Using r2SCAN in the unnamed code, the electron mean free path at 300 K is calculated for candidates from 10 crystals that contain carbon in turn until one lies within 0.30 nm of 4.26 nm. The following values of the Drude plasma energy come from earlier calculations on the candidates.

```
candidate         Drude plasma energy (eV)
WMoSiC (P3m1)                        3.926
HfTaC2 (R-3m)                        6.430
HfTiC (R3m)                          3.829
ZrTi2C3 (Immm)                       3.479
Zr2CN (P-3m1)                        4.378
ZrAlC2 (R-3m)                        5.652
Ta2C (Pnnm)                          3.317
Ta2NbCN2 (P3m1)                      3.993
Hf2C (CdI2 type)                     4.027
TaVC2 (P-3m1)                        4.377
```

The candidates are crystals that contain carbon. For such crystals that contain carbon, earlier results link a higher Drude plasma energy with a shorter electron mean free path at 300 K in most cases. The choice relies on this link.

The search starts with WMoSiC, which gives 7.36 nm. Since the value is above the target, a crystal with a higher Drude plasma energy is chosen next. This is Zr2CN (4.378 eV), which gives 5.31 nm. The value exceeds the target, so the search moves to a higher Drude plasma energy. ZrAlC2, at 5.652 eV, gives 4.17 nm. With this result the target of 4.26 nm is met, and the search stops after three runs.